## Which of the crystals that contain tellurium comes closest to a target minimum direct gap

Which of these 9 crystals that contain tellurium has a minimum direct gap of 4.8 eV, give or take 0.1 eV? One candidate at a time, mBJ calculations in VASP 6.6.1 answer that. Structures came from an earlier relaxation with PBEsol. Already known for every crystal is the mean atomic mass, given in the table below.

```
candidate    structure  mean atomic mass (u)
Mg6TeSeS4           P3                 40.05
Ge6Te2Se3S          Pm                 80.00
Mg2HgTe3          P3m1                105.33
Mg3TeSe2          P3m1                 59.74
CaTeO4          P6_222                 38.61
Zn4Te3Se         P-4m2                 90.41
Zn4TeS3             Cm                 60.66
Ca4Te3Se         Pm-3m                 77.76
ZnBe2Cd3Te6         P1                 98.85
```

For crystals that contain tellurium, earlier results suggest that a higher mean atomic mass usually comes with a smaller minimum direct gap, so the choice follows that trend.

First up is Ge6Te2Se3S, which gives 0.4 eV. That is too low, so a crystal with a lower mean atomic mass comes next: CaTeO4, whose mean atomic mass is 38.61 u. It gives 4.8 eV. With that, the search is over, since this crystal meets the target within tolerance.